Finding the biaxial strain in the (010) plane that gives NiAu2Pd2Pt3 (Fmm2) a chosen density

The question was at which biaxial strain in the (010) plane the density of NiAu2Pd2Pt3 (Fmm2) reached 16.213 g/cm³, within 0.020 g/cm³. We answered it with PBE calculations in VASP. The available settings were 0, +0.75, +1.5 and +2.25 %. No others could be used.

First we tried 0 %. That gave 16.576 g/cm³. The current value was too high. The next step followed from the fact that stretching a crystal usually lowers its density. We chose +0.75 %. It gave 16.444 g/cm³. We drew a straight line through the last two results. It hit the target near +2.06 %. We ran the closest setting, +2.25 %, and got 16.201 g/cm³. The result was close enough to the target of 16.213 g/cm³. The search ended after three runs.